Worked example: the biaxial strain in the (001) plane at which ZnS (zinc blende) reaches a given density

Here the biaxial strain in the (001) plane is varied until the density of ZnS (zinc blende) lies within 0.01 g/cm³ of 4.21 g/cm³. Every run uses PBEsol and the program CP2K 2026.2. Only the settings -2, -1, 0, +1 and +2 % can be computed. Intermediate values are not available.

A first calculation at 0 % yields 4.17 g/cm³. As the current value is too low and stretching a crystal usually lowers its density, the search moves to -1 %. This gives 4.21 g/cm³. We are within the tolerance, so the search is complete.